The aim is to find the pressure at which the change in volume per atom of GeBi2Te2S2 (I-4m2) equals -11.211 % to within 0.400 %. Calculations were performed with PET-MAD-S 1.6 in UPET 0.3.1. Within this data set, the setting takes the values 2, 4, 6 and 8 GPa only.

The search starts at 4 GPa, with a result of -6.593 %. The value is too high. To determine the direction of change, a second run at 6 GPa was made, which gives -9.156 %. A straight line through the last two runs reaches the target at about 7.6 GPa. The nearest available setting is 8 GPa, which gives -11.397 %. With this result inside the tolerance, the search is complete. It required three runs.